Among 9 crystals of two elements, which one has a degree of spin polarisation near the Fermi level close to 48.7 %? We accept anything within 2.0 %. Each run is an RPBE calculation in VASP. First, the known values. Earlier calculations give each candidate's volume per atom, as listed here.

```
candidate         volume per atom (Å³)
ScNi5 (P6/mmm)                    13.3
CoSi (Pnma)                       11.8
AlCo (R-3m)                       12.7
VO2 (rutile)                      10.3
CoSi (CsCl type)                  11.0
CoRh (P4/mmm)                     12.9
MnFe3 (P4/mmm)                    11.5
MnZn (CsCl type)                  14.2
AlCo (P4/nmm)                     12.8
```

For crystals of two elements, a larger volume per atom mostly goes with a lower degree of spin polarisation near the Fermi level. That is what earlier results show. So it guides which candidate we pick.

First up is MnZn, which gives 19.0 %.

That is too low. So we want a crystal whose volume per atom is smaller. We take AlCo (R-3m), with a volume per atom of 12.7 Å³. It gives 48.2 %.

That is close enough to the target. This crystal is the one, and it took two runs to find.